The question is at which strain along [11-20] under uniaxial stress the transverse strain of TaNbCo6 (P-6m2) reaches -0.31 %, within 0.04 %. Calculations with PET-OMat-S in UPET 0.3.1 are used to answer it. The accessible settings are limited to -1.5, -0.75, +0.75 and +1.5 %, and the answer is therefore confined to these values.

A first calculation was made at -1.5 %. It gave 0.46 %. Given that a crystal that is stretched in one direction usually shrinks across it, a value that is too high indicates on which side the next setting should lie. Accordingly, -0.75 % was chosen and gave 0.22 %.

According to a linear estimate based on the last two runs, the target lies at about +0.91 %. The nearest possible setting is +0.75 %, and it gave -0.22 %. The target was approached but not reached. The next run was therefore made further along, at +1.5 %, and it gave -0.44 %. No available setting gives a result within the tolerance. The two settings on either side of the target of -0.31 % are +0.75 % and +1.5 %, and the closer of them is +0.75 %, which gave -0.22 %. Linear interpolation between their results indicates a setting of about +1.06 %.